The exercise asked at which biaxial strain in the (100) plane the band gap of Y2Si2O7 (C2/m) reached 5.430 eV, within 0.006 eV. Calculations with r2SCAN in VASP 6.6.1 were used to answer it. Only -3, -2, -1 and 0 % were open to calculation, so the answer had to be chosen from among these values.

We began at 0 % and obtained 5.443 eV. With the first run at the end of the available range and its result too high, every remaining candidate lay on one side. We took −1 % next and obtained 5.429 eV. With the result inside the tolerance around the target of 5.430 eV, the search finished after two runs. By interpolation, the setting for exactly 5.430 eV was about −0.93 %.